A search among films that contain tin for a wanted ionisation energy

There are 14 films that contain tin to choose from. The aim is an ionisation energy of 8.0 eV, within 0.1 eV. Candidates are calculated one after the other with PBE in GPAW 26.7.0. Each candidate's mean nearest-neighbour distance is available from earlier calculations. These values appear in the table that follows.

```
candidate          crystal structure                     film  mean nearest-neighbour distance (Å)
Ca2Mg4Sn3(111)                     –  12 Å, Ca at the surface                                 2.97
Ge2SnTeSe2(11-20)               P3m1                    4.1 Å                                 2.67
SnPbSeS(11-20)                   R3m                    6.4 Å                                 2.65
ScSnSe2I(100)                  I-4m2                    9.0 Å                                 2.67
Zr3Sn2O10(100)                     –   9 Å, Sn at the surface                                 2.08
GeSnTeS(010)                      Cm                    8.4 Å                                 2.62
TiSnS4(110)                     Imma                   10.2 Å                                 2.40
ZnSnAs2(11-20)                  P3m1                    6.3 Å                                 2.52
SnS2(001)                      Fd-3m                   10.6 Å                                 2.55
GeSnSe2(11-20)                   R3m                    6.2 Å                                 2.58
Sn3TeSe2(100)                   Immm                    8.7 Å                                 2.84
Si2SnO6(001)                    C2/c                   10.2 Å                                 1.70
SnO2(100)                     rutile                   12.0 Å                                 2.06
Rb2SnF6(10-10)                 P-3m1                   21.4 Å                                 2.22
```

The choice is guided by a trend. For films that contain tin, those with a larger mean nearest-neighbour distance mostly show a lower ionisation energy.

The search starts with Ge2SnTeSe2(11-20), which gives 4.9 eV.

The result lies below the target. We therefore turn to a crystal with a smaller mean nearest-neighbour distance: SnO2(100), at 2.06 Å. Its value is 8.0 eV.

This is the crystal we were looking for.